The volume per atom of SiSb2O7 (P6_3/m) as a function of share of Sb replaced by As

We search for the share of Sb replaced by As that brings the volume per atom of SiSb2O7 (P6_3/m) to 14.82 Å³, with a tolerance of 0.09 Å³. Each run uses PBEsol in CP2K 2026.2. The choice of settings is limited to 0, 25, 50, 75 and 100 %.

Starting at 0 % gives 14.99 Å³.

The first result, taken at an end of the range, was too high. This leaves only one direction open. Running with 25 % gives 14.56 Å³.

Between the neighbouring settings 0 % and 25 % the result passes the target of 14.82 Å³, yet neither falls within the tolerance. The closer one is 0 %, at 14.99 Å³. By linear interpolation the target would be reached at about 10 %.